Setting the density of MgZnBrN (R3m) through the pressure

Which pressure brings the density of MgZnBrN (R3m) to 5.27 g/cm³? We accept anything within 0.01 g/cm³. To find out, we run r2SCAN+D3(BJ) in VASP 6.6.1. Nothing between the listed points is computed. The available settings are 0, 0.5, 1 and 1.5 GPa.

At 0 GPa, the first run gives 5.17 g/cm³. Right now we are too low. From physics, pressure raises the density. So the next run should use 1 GPa. That run gives 5.24 g/cm³. The last two runs define a straight line. That line reaches the target around 1.43 GPa. So we go to 1.5 GPa, which gives 5.27 g/cm³. That result falls inside the tolerance. The search ends here, with three runs in total.